Using tblite 0.8.0 with GFN1-xTB, we determine the pressure at which the volume per atom of Ru (hcp) comes to 13.813 Å³, allowing a tolerance of 0.020 Å³. Runs are limited to 0, 2, 4 and 6 GPa, and no intermediate settings are available.

The first run, at 0 GPa, gives 14.060 Å³. So far the value is too high. It is known that pressure lowers the volume per atom. The search therefore moves to 4 GPa, which gives 13.813 Å³. The deviation from the target is now within the tolerance. In all, two runs were made.